We seek the share of Ti replaced by Zr at which the transverse speed of sound of MgTi2O5 (Cmcm) reaches 4.2 km/s within 0.1 km/s, using calculations with PBEsol in the unnamed code. Computations were restricted to 25, 50, 75 and 100 %.

The calculation at 100 % comes first and gives 3.7 km/s. The value from the first run, made at an extreme setting, is below the target. The search therefore moves to the settings on one side, starting with 50 %, which gives 4.0 km/s. From a straight line through the last two results, the target lies at about 17 %. We run at 25 %, the nearest setting available, and obtain 4.2 km/s. This lies within tolerance, so the search stops after three runs.